## Reaching a target band gap in Si (diamond) by varying the isotropic strain

At which isotropic strain does the band gap of Si (diamond) come to 0.49 eV, within 0.01 eV? This is determined here by calculations with PBE, carried out in the unnamed plane-wave code. Runs can be performed at -3, -2.5, -2, -1, 0, +0.5, +1.5, +2, +2.5 and +3 %, and at no settings in between.

At 0 %, the first calculation gives a value of 0.61 eV. As the result is too high and the direction of change is not yet known, we try -2 % next and obtain 0.50 eV. The result lies within the tolerance, and the search is complete after two runs.